# Matching a work function specification within sheets that contain titanium

To find which of 12 sheets that contain titanium reaches a work function of 5.18 eV (within 0.03 eV), candidates were run one by one with LDA in SIESTA.

From earlier calculations, the mean nearest-neighbour distance of each candidate is:

```
candidate           form  mean nearest-neighbour distance (Å)
TiWTe4      single layer                                 2.73
ZrTiTe4         2 layers                                 2.78
TiSnSe2S2   single layer                                 2.51
TiSnSe3S        2 layers                                 2.52
TiSeS           2 layers                                 2.44
TiVS4       single layer                                 2.35
TiSnSe4     single layer                                 2.58
TiSe2       single layer                                 2.53
TiS2            3 layers                                 2.39
HfTiTe2Se2      2 layers                                 2.63
ZrTiSnSe6   single layer                                 2.59
TiSiTe      single layer                                 2.64
```

Within sheets that contain titanium, the mean nearest-neighbour distance and the work function have tended to move in opposite directions: those with a larger mean nearest-neighbour distance mostly have a smaller work function. This informs the choice.

TiSiTe was calculated first and gives 4.99 eV. The value is below target. A smaller mean nearest-neighbour distance should help, so TiSnSe4 (mean nearest-neighbour distance 2.58 Å) was run next and gives 5.95 eV. Drawing a straight line through the last two points places the target near a mean nearest-neighbour distance of 2.63 Å. HfTiTe2Se2 (2.63 Å) is nearest among those left and gives 5.19 eV. Target of 5.18 eV met. This crystal is the one the search was after.